Which of 9 films with (11-20) faces has an ionisation energy of 4.93 eV, within 0.03 eV? The ionisation energy is calculated with r2SCAN in the unnamed plane-wave code, one candidate at a time. The table below lists the band gap of each candidate, taken from earlier calculations.

<table>
<tr><th>candidate</th><th>crystal structure</th><th>film</th><th>band gap (eV)</th></tr>
<tr><td>GeSnSeS(11-20)</td><td>R3m</td><td>4.0 Å</td><td>1.4</td></tr>
<tr><td>GaSb(11-20)</td><td>wurtzite</td><td>6.4 Å</td><td>0.7</td></tr>
<tr><td>AlInO3(11-20)</td><td>R3c</td><td>10.4 Å</td><td>2.4</td></tr>
<tr><td>WMoSi2C4(11-20)</td><td>P3m1</td><td>4.6 Å</td><td>0.3</td></tr>
<tr><td>AlGa2In2Sb5(11-20)</td><td>R3m</td><td>6.8 Å</td><td>0.4</td></tr>
<tr><td>Al3As2P(11-20)</td><td>P3m1</td><td>8.0 Å</td><td>1.6</td></tr>
<tr><td>GeSn3C2(11-20)</td><td>P3m1</td><td>3.8 Å</td><td>0.8</td></tr>
<tr><td>CaZnO2(11-20)</td><td>R-3m</td><td>6.4 Å</td><td>2.0</td></tr>
<tr><td>Sc6TeO12(11-20)</td><td>R-3</td><td>9.2 Å</td><td>3.8</td></tr>
</table>

Earlier data on films with (11-20) faces show a tendency that helps here. Those with a larger band gap mostly also have a higher ionisation energy, and the next candidate is chosen accordingly.

First calculated is WMoSi2C4(11-20), and the result is 4.89 eV. That is too low, so the next candidate has a larger band gap: AlGa2In2Sb5(11-20), with 0.4 eV. It gives 4.89 eV. Because this is too low, we try GeSn3C2(11-20), which has a larger band gap (0.8 eV), and obtain 4.92 eV. That is within the tolerance of the target, and this crystal is the one we wanted.